### Search over share of O replaced by S for the target lattice parameter c of LiGaO2 (Pna2_1)

The goal is the share of O replaced by S that brings the lattice parameter c of LiGaO2 (Pna2_1) to 5.90 Å, with a tolerance of 0.06 Å. The runs use SevenNet-0 in SevenNet. The available runs cover 0, 25, 75 and 100 % and no other settings.

The search begins at 100 %, with a result of 6.32 Å. The first run uses a setting at the end of the available range and gives a value that is too high. Only settings on one side remain, so the next run uses 75 %, which gives 5.91 Å. This lies within the tolerance of the target, so the search ends here.